# Choosing the biaxial strain in its plane at which Sb2Te3 (single layer) attains a required electron affinity

We want the biaxial strain in its plane at which Sb2Te3 (single layer) has an electron affinity of 4.7 eV, within 0.1 eV. To find it, runs are made with PBEsol in GPAW. A run may be requested at -3, -1.5, 0, +1.5 and +3 %, but not at any other setting.

A first calculation at 0 % yields 4.3 eV. The value is too low. A single run cannot tell us in which direction to move, so we try −1.5 % next, which gives 4.0 eV. A straight line through the last two runs reaches the target at about +2.0 %. The nearest available setting is +1.5 %, which gives 4.5 eV. From the last two runs, a linear estimate places the target near +2.7 %. The run at +3 %, the nearest available, yields 4.7 eV. At +3 %, with 4.7 eV, the target of 4.7 eV is met. This took four runs.